**Ti (hcp): volume per atom against strain along [1-100] under uniaxial stress**

Task: find the strain along [1-100] under uniaxial stress at which Ti (hcp) has a volume per atom of 18.185 Å³, within 0.007 Å³. The runs use GFN1-xTB in tblite. Runs are possible only at -1.5, -1, -0.5 and 0 %.

The calculation at 0 % comes first. It gives 18.227 Å³.

The current value is too high. Physics tells us that stretching a crystal usually gives it more volume. This points to −1 %, which gives 18.164 Å³.

A linear estimate from the last two runs gives about −0.67 %. The closest setting we can use is −0.5 %. The result is 18.197 Å³.

The target 18.185 Å³ lies between the results for −1 % and −0.5 %. Neither result is within the tolerance. The closest is −0.5 %, with 18.197 Å³. A straight line between the two results reaches the target at about −0.68 %.